## Longitudinal speed of sound screening across crystals of space group R-3m

Question: which of 11 crystals of space group R-3m has a longitudinal speed of sound of 3.74 km/s, within 0.20 km/s? Longitudinal speed of sound was calculated one candidate at a time with PET-OMat-S in UPET.

Known volumes per atom from earlier calculations, per candidate:

\begin{tabular}{lr}
\hline
candidate & volume per atom (Å³) \\
\hline
Rh4SiAs & 15.2 \\
ZrHf & 22.8 \\
Zr3Hf2C5 & 12.8 \\
Co3Cu & 11.1 \\
Al2Cu2Ag & 14.6 \\
Sc4C3 & 16.1 \\
Cs2ZrZn3F12 & 17.9 \\
YNbC2 & 13.3 \\
Zr5CN4 & 12.3 \\
Bi2TeSe & 30.5 \\
LuTlTe2 & 34.3 \\
\hline
\end{tabular}

The choice is guided by earlier results for crystals of space group R-3m, where a larger volume per atom mostly came with a lower longitudinal speed of sound.

First candidate: Rh4SiAs, with a longitudinal speed of sound of 5.44 km/s.

Too high, so next a crystal with a larger volume per atom: ZrHf (22.8 Å³), which gives 3.67 km/s.

This crystal meets the target within the tolerance. Total: two runs.